The electron affinity of single layers that contain chlorine: a screening study

The task is to find, among 8 single layers that contain chlorine, a crystal with an electron affinity of 2.66 eV, within 0.10 eV. Candidates are calculated one at a time with PBEsol in VASP. Previously calculated values of band gap are as follows.

```
candidate     band gap (eV)
ZrHfP2ICl              1.07
ZnHgCl4                2.59
BiSbCl6                2.80
NiRuCl6                0.41
Mg3SiPb2Cl18           1.70
Zn3SiPb2Cl18           1.52
ZnCdCl4                4.12
CaMgCl4                5.50
```

The choice of candidates follows a trend seen in earlier results for single layers that contain chlorine, where a larger band gap mostly goes with a smaller electron affinity.

The search starts with ZnHgCl4, which gives 4.77 eV.

The result is too high. The next candidate, CaMgCl4, has a larger band gap (5.50 eV) and gives 2.66 eV.

This matches the target within the tolerance, so this crystal is the one sought.